Crystals that contain titanium screened by density

Task: among 8 crystals that contain titanium, find one whose density is 6.4 g/cm³, within 0.1 g/cm³. The density comes from PBE calculations in SIESTA, done one at a time. The mean atomic mass of every candidate is known beforehand:

```
candidate  structure  mean atomic mass (u)
Ti2Zn5Rh      I4/mmm                  65.7
YTiSO2        P4/mmm                  40.2
TiTaSi2         Cmmm                  71.2
TiCu4S4        I-42m                  47.8
SrTi2PbO6       P4mm                  48.7
Sr2TiSnO6     P4/mmm                  43.8
Ti2Zn3Rh3       Fmmm                  75.1
TiAlSb2O6       Pmm2                  41.4
```

The search relies on a trend seen in earlier results for crystals that contain titanium. Those with a higher mean atomic mass mostly have a higher density.

1. The search starts with TiAlSb2O6, which gives 5.4 g/cm³.
2. The value lies below the target, so the next candidate needs a higher mean atomic mass. SrTi2PbO6, with 48.7 u, gives 6.4 g/cm³.

This crystal meets the target, which ends the search after two runs.